Using strain along [0001] under uniaxial stress to adjust the density of In2Fe4Co (R-3m)

For In2Fe4Co (R-3m), the density depends on the strain along [0001] under uniaxial stress. We look for the setting that gives 8.68 g/cm³, within 0.01 g/cm³, using PET-OMat-S in UPET. The available settings are limited to -1.5, -0.75, 0, +0.75 and +1.5 %. Other settings cannot be computed.

The search begins at +0.75 %, and this run gives 8.64 g/cm³.

Here the result is too low. Since stretching a crystal usually lowers its density, we can tell where to look rather than guess. The next run uses 0 %, and it yields 8.68 g/cm³. That is close enough to 8.68 g/cm³, and we can stop here.